Crystals that contain ruthenium with a chosen net spin moment per atom

Question: which of 14 crystals that contain ruthenium has a net spin moment per atom of 0.667 μB, within 0.070 μB? The net spin moment per atom is calculated with PBE in FLEUR, one candidate at a time. Structures: relaxed first with PBEsol, a separate method.

Below is the density of states near the Fermi level for each candidate, taken from earlier calculations.

| candidate | DOS within 0.2 eV of the Fermi level (states/eV per atom) |
|---|---|
| Ta4CoRuMo2 (R-3m) | 0.46 |
| Co6NiRu (Pm) | 1.32 |
| NiIrRuGe (P4mm) | 0.96 |
| Sr2RuSnO6 (I4/m) | 0.49 |
| TaRuGe2 (Heusler) | 1.01 |
| Co2RhRu (Cmmm) | 1.33 |
| Cu3Ru5 (Im-3m) | 1.41 |
| NbCoNiRu (Pmmm) | 0.85 |
| LaGdRu4Si4 (Cmmm) | 0.52 |
| Co3RuSi4 (R3) | 0.56 |
| CoRu (P3m1) | 1.08 |
| Co3Ni3Ru2 (P4mm) | 1.54 |
| Fe7Ru (Im-3m) | 1.01 |
| Fe6Ru (C2/m) | 0.98 |

Earlier results for crystals that contain ruthenium show a trend. Those with a higher density of states near the Fermi level mostly have a larger net spin moment per atom. This guides the choice.

The search begins with Co3RuSi4, whose net spin moment per atom is 0.114 μB.

The last result is too low. So a crystal with a higher density of states near the Fermi level is next: NbCoNiRu, with 0.85 states/eV per atom. It gives 0.220 μB.

Since the result is too low, the next candidate has a higher density of states near the Fermi level. This is TaRuGe2, with 1.01 states/eV per atom. Its result: 0.358 μB.

Linear estimate from the last two results: a density of states near the Fermi level of about 1.37 states/eV per atom. The nearest remaining candidate is Cu3Ru5 (1.41 states/eV per atom). Result: 0.390 μB.

Too low. Next comes a crystal with a higher density of states near the Fermi level, Co3Ni3Ru2 (1.54 states/eV per atom). Result: 0.689 μB.

This crystal matches the target 0.667 μB. The search stops after five runs.